### Finding the strain along [001] under uniaxial stress that gives Si3Ge3C (Cm) its target mean nearest-neighbour distance

For Si3Ge3C (Cm), we are looking for the strain along [001] under uniaxial stress that gives a mean nearest-neighbour distance of 2.133 Å within 0.001 Å. Each run is a PET-MAD-S 1.6 calculation in UPET 0.3.1. Only -2, -1, 0, +1 and +2 % are open to us as settings for the runs.

The first run, at -1 %, gives 2.137 Å.

So far the result is too high. Since stretching a crystal usually moves its atoms apart, we moved to -2 % next, and that gave 2.134 Å. That result falls inside the tolerance, which completes the search.